## Finding the biaxial strain in the (0001) plane that gives ZnGeN2 (R-3m) the minimum direct gap we want

To find the biaxial strain in the (0001) plane at which the minimum direct gap of ZnGeN2 (R-3m) comes to 0.97 eV (within 0.01 eV), I did a series of PBEsol calculations with Quantum ESPRESSO. Keep in mind that the calculations can only be done at -2.4, -1.2, 0, +1.2 and +2.4 %.

The run at 0 % came first, with 1.03 eV. The value was above the target, so I added a run at +2.4 % to see the direction. That gave 0.92 eV. Drawing a straight line through the last two results puts the target near +1.3 %, so I went to the closest setting, +1.2 %, and got 0.97 eV. This lands close enough to the target of 0.97 eV, and the search ended after three runs.